Search over pressure for a target density of TaMo7 (C2/m)

Which pressure gives TaMo7 (C2/m) a density of 11.7 g/cm³, to within 0.1 g/cm³? This is determined by calculations with r2SCAN in VASP 6.6.1. Calculations are limited to 0, 4, 8 and 16 GPa.

The first run, at 0 GPa, gives 11.1 g/cm³. Pressure raises the density. With the value too low, 8 GPa is the next setting, and it yields 11.4 g/cm³. A straight line through the last two runs reaches the target at about 16.0 GPa. The nearest available setting is 16 GPa, which gives 11.7 g/cm³. This is within the tolerance, and the search ends after three runs.

The table lists every run above in the order of execution.

| pressure (GPa) | density (g/cm³) |
|---|---|
| 0 | 11.1 |
| 8 | 11.4 |
| 16 | 11.7 |